Sought here is a crystal among 16 crystals of space group P3m1 with an elastic constant C11 of 105 GPa, within 5 GPa. Values come from vdW-DF-cx in SIESTA 5.4.2, one candidate at a time. Listed below is the mean nearest-neighbour distance for each candidate, taken from earlier calculations.

```
candidate    mean nearest-neighbour distance (Å)
ZnCdSe2                                   2.5237
SrCdSnH2                                  2.0636
SnSeS                                     2.6751
Cd2HgSeS2                                 2.5779
CdSn2Se2S                                 2.8769
Zn2BrN                                    2.0920
Al3SbAs2                                  2.5136
Ga3InTe2Se2                               2.5941
MgZnSe2                                   2.5099
PtSeS                                     2.4654
BaAlSiH                                   2.1560
Zn2IN                                     2.1541
Sn2PbSe2S                                 2.9798
Zn2NCl                                    2.0533
ZnSiN2                                    1.7903
CdZnS2                                    2.3989
```

Guiding the choice is a trend from earlier results for crystals of space group P3m1: those with a larger mean nearest-neighbour distance mostly have a lower elastic constant C11.

With PtSeS as the starting point, the result is 194 GPa.

With the value too high, Sn2PbSe2S is tried next for its larger mean nearest-neighbour distance of 2.9798 Å. Result: 96 GPa.

From the last two results, a straight line points to a mean nearest-neighbour distance near 2.9326 Å. Running CdSn2Se2S, at 2.8769 Å, gives 97 GPa.

Below target, so the search moves to a smaller mean nearest-neighbour distance: SnSeS at 2.6751 Å gives 108 GPa.

The search ends here, after four runs: this crystal meets the target, 105 GPa.